Problem: at which strain along [010] under uniaxial stress does the band gap of La4Cu2AgAuSe8 (P2) reach 0.893 eV, to within 0.007 eV? We answer this with PBEsol calculations in Quantum ESPRESSO 7.5. Keep in mind that calculations are available only at -3, -1.5, 0, +1.5 and +3 %, so the answer has to be one of these settings.

We start at 0 % and obtain 0.947 eV.

Too high. To learn which direction helps, we make a second run at +3 % and obtain 1.026 eV.

A straight line through the last two runs reaches the target at about -2.1 %. The nearest available setting is -1.5 %, which gives 0.916 eV.

A linear estimate from the last two points puts the target near -2.4 %. We take the closest setting, -3 %, and obtain 0.895 eV.

That is within the tolerance, which ends the search after four runs.